Calculations with PET-OMAD-S+D3(BJ), run in UPET 0.3.1, are used here to find which of 10 films that contain indium has a surface energy of 0.85 J/m², within a tolerance of 0.05 J/m², testing one candidate at a time. The starting point is the mean nearest-neighbour distance of each candidate, which earlier calculations have already supplied:

```
candidate        crystal structure   film  mean nearest-neighbour distance (Å)
AlGaInP3(11-20)               P3m1  8.0 Å                                2.354
Ga3InN4(010)                    Cm  8.2 Å                                1.922
AlGaInN3(11-20)               P3m1  6.5 Å                                1.890
Ga3In2P5(11-20)                R3m  7.9 Å                                2.376
In2O3(10-11)                  R-3c  6.9 Å                                2.103
AlInP2(100)                 Pmn2_1  4.0 Å                                2.354
GaInN2(11-20)                 R-3m  7.9 Å                                2.085
YSc2In2N5(010)                Imm2  4.7 Å                                2.207
In3SbAsP(100)                 Imm2  8.9 Å                                2.603
Al2InP3(010)                  Imm2  5.9 Å                                2.363
```

The choice of candidates is guided by what earlier results show for films that contain indium: a larger mean nearest-neighbour distance usually comes with a lower surface energy.

We start with GaInN2(11-20). Its surface energy is 2.19 J/m². This is too high, so the next candidate should have a larger mean nearest-neighbour distance: In3SbAsP(100), with 2.603 Å. It gives 0.74 J/m². To bring the value up toward the target, we take Ga3In2P5(11-20), with a smaller mean nearest-neighbour distance of 2.376 Å. Its result is 1.01 J/m². After three runs, the search comes up empty. The results point to a mean nearest-neighbour distance somewhere between 2.376 Å and 2.603 Å for the wanted crystal, but no remaining candidate has one there. The nearest was In3SbAsP(100), at 0.74 J/m².